Adjusting biaxial strain in the (001) plane to reach a specified strain normal to the plane in Sr3Ca3ZnAu2Hg (Amm2)

Target: a strain normal to the plane of -2.5 % (tolerance 0.3 %) for Sr3Ca3ZnAu2Hg (Amm2), to be reached by adjusting the biaxial strain in the (001) plane. Method PET-OMAD-S, code UPET 0.3.1. The choice of setting is restricted to -2.4, -1.2, +1.2 and +2.4 %.

The search begins at -1.2 %, which gives 1.2 %. The search moves to +2.4 %, because the value is too high and a crystal that is stretched in a plane usually gets thinner across it. At +2.4 % the result is -2.5 %. This is within the tolerance, and the search ends after two runs.